This search goes through 12 crystals that contain copper looking for a longitudinal speed of sound of 3.304 km/s within 0.100 km/s. The longitudinal speed of sound of each candidate comes from a separate PBEsol calculation in the unnamed plane-wave code. Each candidate's mean atomic mass is available from the outset and is listed below.

```
candidate           mean atomic mass (u)
Cu2AgIr (P3m1)                       107
CuS (zinc blende)                     48
Al6CuW (P4/mmm)                       51
CuAg3Ge4P4S4 (R3m)                    58
TaCo2Cu (P4/mmm)                      91
V7Cu (Im-3m)                          53
TiAlCuRh (F-43m)                      60
CuAu5Sn6 (P-3m1)                     147
ZnCu2GeSe4 (I-42m)                    73
CuAgHgSiTe4 (I-4)                    114
ZrZnCu2Se4 (I-4)                      75
TiCu4Pt (F-43m)                       83
```

For crystals that contain copper, earlier calculations suggest that as mean atomic mass rises, longitudinal speed of sound tends to fall. The choice of the next candidate follows this trend.

First up is ZnCu2GeSe4. The calculation gives a longitudinal speed of sound of 4.375 km/s. That is too high, so we move to a crystal with a higher mean atomic mass: Cu2AgIr, at 107 u. It gives 4.659 km/s. The result for Cu2AgIr moved away from the target, against the rule of thumb, so mean atomic mass is clearly not the only thing that matters. We need to come down, so we try CuAu5Sn6, whose mean atomic mass of 147 u is higher. The calculation gives 3.333 km/s. This crystal meets the target within the tolerance. The search took three runs in total.